Search over pressure for the lattice parameter a of Ag (fcc)

The pressure at which Ag (fcc) has a lattice parameter a of 4.0598 Å (tolerance 0.0040 Å) is determined from a series of EAM calculations with LAMMPS. Calculations are available only at 0, 2.5, 5 and 7.5 GPa.

At 0 GPa, the calculation yields 4.0900 Å. The result is too high. The next setting, 5 GPa, was taken on the side indicated by the fact that pressure usually shortens the lattice parameters. It gave 4.0313 Å. A straight line through the last two results puts the target near 2.6 GPa. At 2.5 GPa, the nearest setting available, the value is 4.0590 Å. This satisfies the tolerance for the target value 4.0598 Å, and the search ends after three runs.